Search over 12 crystals of space group R3m for a volume per atom of 9.48 Å³, within 0.80 Å³. Method: PET-OMat-S. Program: UPET. One candidate per run.

For every candidate, the mean atomic mass is already known. It is listed below.

```
candidate    mean atomic mass (u)
ZnSiSb2                      84.2
Ga2BiSb                     117.5
Mg4Zn4Se3S5                  47.2
Ga2In3As5                    85.9
B2CS                         16.4
CrMoCN                       43.5
YSc3AlN5                     32.1
NiAgPI                       81.1
Si2Ge2Sn                     64.0
Be3CdSe2S2                   45.2
Al4CoAs4Se                   54.6
V2Co9W                       68.0
```

For crystals of space group R3m, mean atomic mass and volume per atom mostly rise together: a higher mean atomic mass, a larger volume per atom. This guides which candidate comes next.

V2Co9W is calculated first. It gives 11.12 Å³.

This is too high. The next candidate is Si2Ge2Sn, whose mean atomic mass is lower, at 64.0 u. It gives 24.72 Å³.

For Si2Ge2Sn, the value moved the wrong way. The mean atomic mass is not the only factor. The search goes on. To bring the value down, the next pick had a lower mean atomic mass. It was B2CS, whose mean atomic mass was 16.4 u, and the result was 9.08 Å³.

This crystal meets the target. Done.